## Which biaxial strain in the (001) plane gives Al8CuAg3 (C222) the required volume per atom

The task is to find the biaxial strain in the (001) plane at which the volume per atom of Al8CuAg3 (C222) reaches 17.31 Å³, within 0.03 Å³. PBE calculations in GPAW 26.7.0 provide the answer. We can run calculations only at -1.6, -0.8, 0, +0.8 and +1.6 %.

We start at 0 % and obtain 17.18 Å³.
The current result is too low, and stretching a crystal usually gives it more volume. The search therefore tries +1.6 % next and obtains 17.45 Å³.
A straight line through the last two runs reaches the target at about +0.77 %. The nearest available setting is +0.8 %, which gives 17.33 Å³.
This lies within the tolerance around the target of 17.31 Å³, so the search stops after three runs.

The table below gives the full sequence of runs, in the order in which we made them.

| strain (%) | volume per atom (Å³) |
|---|---|
| 0 | 17.18 |
| 1.6 | 17.45 |
| 0.8 | 17.33 |